Searching crystals of space group P4mm that contain palladium for a chosen formation energy

This search goes through 14 crystals of space group P4mm that contain palladium to find one with a formation energy of -0.177 eV/atom, within 0.030 eV/atom. The formation energy is calculated with PBE in VASP 6.6.1, one candidate at a time.

The table below collects the volume per atom for all candidates, known from earlier calculations.

| candidate | volume per atom (Å³) |
|---|---|
| Mn2Fe3Ni4Pd | 12.27 |
| La2Pd3IrSi4 | 18.42 |
| Fe2Cu19Pd7 | 12.91 |
| SrPd2AsP | 19.58 |
| La2Pd3IrSn4 | 22.99 |
| Ba2Pd4Ge3P | 21.32 |
| TiCoCuPd | 13.36 |
| BaPd2SbP | 23.84 |
| MnFe3Pd2Pt2 | 14.17 |
| La2Pd3IrPb4 | 24.68 |
| CoPdRu2Si8 | 14.80 |
| La2Pd3IrGe4 | 19.67 |
| TiCo2Pd | 13.30 |
| FeCo2Pd | 12.36 |

Among crystals of space group P4mm that contain palladium, those with a larger volume per atom have mostly shown a lower formation energy in earlier results. That rule guides the choice here.

The first candidate is TiCoCuPd, and its formation energy comes out as -0.319 eV/atom.

This is too low, so a crystal with a smaller volume per atom is taken next: Mn2Fe3Ni4Pd, with 12.27 Å³. It gives -0.021 eV/atom.

Using a straight line through the two latest results, the estimate is a volume per atom of about 12.84 Å³. Of the candidates left, Fe2Cu19Pd7 (12.91 Å³) is closest, and its result is -0.083 eV/atom.

Because the result is too high, we choose TiCo2Pd, whose volume per atom of 13.30 Å³ is larger. Its result is -0.167 eV/atom.

This crystal matches the target, which ends the search after four runs.